Which of 10 crystals that contain cobalt has a transverse speed of sound of 3.224 km/s, within 0.060 km/s? To answer this, the transverse speed of sound was calculated one candidate at a time using PBE in the unnamed code. The following table gives the mean atomic mass of each candidate, which was known before the search.

```
candidate     structure  mean atomic mass (u)
MnFeCo6           Fm-3m                 58.05
Al3GaCo4          Im-3m                 48.30
FeCo          CsCl type                 57.39
CoAu3        Cu3Au type                162.46
Ti4Co4Sb3As       P-43m                 72.28
Ti2CoSi           F-43m                 45.69
Al8Fe4Co3Ni       Pm-3m                 42.17
CoSnPF           P4/mmm                 56.90
AlGa3Co4          Im-3m                 58.99
Al2CoRh          P4/mmm                 53.95
```

Among crystals that contain cobalt, previous results suggest that when the mean atomic mass is higher, the transverse speed of sound is mostly lower, so this relation was used to select candidates.

1. Starting with CoAu3, the transverse speed of sound comes out as 1.030 km/s.
2. The value is below the target, so the search moves to a candidate with a lower mean atomic mass. This is Ti4Co4Sb3As, whose mean atomic mass is 72.28 u, and it gives 3.278 km/s.

As this falls within the allowed deviation from 3.224 km/s, this crystal is the one that was sought, and the search stopped here.